# Finding the pressure that gives SnTe (rock salt) the wanted density

The question is at which pressure the density of SnTe (rock salt) reaches 6.553 g/cm³, within 0.040 g/cm³. We answer it with r2SCAN calculations in GPAW 26.7.0. Runs exist for 0, 1.5, 3 and 6 GPa. Those are the only settings we can pick from.

At 0 GPa, the first calculation comes out at 6.366 g/cm³. The current value is too low. It is known that pressure raises the density. Following that, the next setting is 3 GPa, with a result of 6.757 g/cm³. Using a straight line through the two latest runs, we'd expect the target at about 1.4 GPa. We run the nearest setting, 1.5 GPa, and get 6.571 g/cm³. That is within the tolerance, so the search ends here, after three runs.